Aim: find the pressure at which TaNbO5 (I4mm) has a minimum direct gap of 1.404 eV, within 0.008 eV. Calculations with PBE in Quantum ESPRESSO. Runs can be set up at 0, 2, 4, 6 and 8 GPa. Intermediate settings are not possible.

The first calculation, at 0 GPa, yields 1.348 eV. The starting setting was the end of the available range, and its value was too low. The search can move in one direction only. Next: 4 GPa, giving 1.426 eV.

A linear estimate gives about 2.9 GPa. Run at 2 GPa, nearest possible: 1.387 eV. 2 GPa and 4 GPa are adjacent settings. The target 1.404 eV lies between their results, but neither is within tolerance. Closest: 2 GPa, with 1.387 eV. Linear interpolation between the two reaches the target at about 2.9 GPa.